The aim here is to find the biaxial strain in the (001) plane at which PbTiO3 (Amm2) has a volume per atom of 13.163 Å³, give or take 0.020 Å³, using calculations with PBE in VASP. The choice is limited, as the calculations can be carried out only at -0.75, 0, +0.75 and +1.5 %.

At 0 %, the starting point, the result is 13.040 Å³. So far the value is too low. Since stretching a crystal usually gives it more volume, the next setting to try is +1.5 %, which gives 13.303 Å³. On a straight line through the last two points, the target falls at about +0.70 %. The closest setting we can use is +0.75 %, and it yields 13.169 Å³. That lies within the tolerance, and no further runs are needed.